We look for the biaxial strain in the (001) plane that gives Ga5InN6 (Cm) a minimum direct gap of 0.805 eV, within 0.020 eV. Each run is a PBEsol calculation in VASP. Pick the setting from this list: 0, +1.5, +3 and +4.5 %. Other values cannot be run.

The first run is at 0 %. It gives 1.252 eV.

The first setting was at the edge of the range. Its result is too high. The remaining settings all lie on one side of it. Next comes +3 %, which gives 0.992 eV.

From the last two runs, a straight line points to about +5.2 %. We use +4.5 %, the nearest available setting. The result is 0.794 eV.

This is close enough to 0.805 eV. We stop after three runs.